Finding a crystal with a given longitudinal speed of sound among crystals of three elements

Target: a longitudinal speed of sound of 4.15 km/s, within 0.10 km/s, from a pool of 13 crystals of three elements. Each run covers one candidate, using SevenNet-0 in SevenNet 0.13.0. Below, each candidate is listed with its mean nearest-neighbour distance from earlier calculations.

| candidate | mean nearest-neighbour distance (Å) |
|---|---|
| MnInNi2 (Pm-3m) | 2.53 |
| Fe5Ni2Pt3 (P4/mmm) | 2.59 |
| MgSiO3 (R-3) | 1.83 |
| AlGa2P3 (P3m1) | 2.38 |
| VGaO3 (R-3) | 1.95 |
| TiCo2Ag (P-6m2) | 2.57 |
| Gd2TiN3 (Immm) | 2.27 |
| Pd4Si3Ge (P2_1/m) | 2.47 |
| Y3NbO7 (Cmmm) | 2.12 |
| Ti4TaN5 (Immm) | 2.12 |
| Mg3CdO4 (Cm) | 2.02 |
| LaGdO3 (P3m1) | 2.37 |
| Zr4Se3S5 (Cm) | 2.61 |

Among crystals of three elements, a larger mean nearest-neighbour distance has mostly gone with a lower longitudinal speed of sound in earlier results, and the search uses this as a guide.

The first candidate is VGaO3, with a longitudinal speed of sound of 6.87 km/s.

With the result too high, we turn to AlGa2P3, which has a larger mean nearest-neighbour distance (2.38 Å). Result: 5.73 km/s.

The value lies above the target. Next is Zr4Se3S5, whose mean nearest-neighbour distance of 2.61 Å is larger, and it gives 3.51 km/s.

A straight line through the last two results puts the target at a mean nearest-neighbour distance of about 2.54 Å. Of the candidates left, MnInNi2 comes nearest with 2.53 Å, and it gives 4.14 km/s.

The search is therefore over: this crystal meets 4.15 km/s.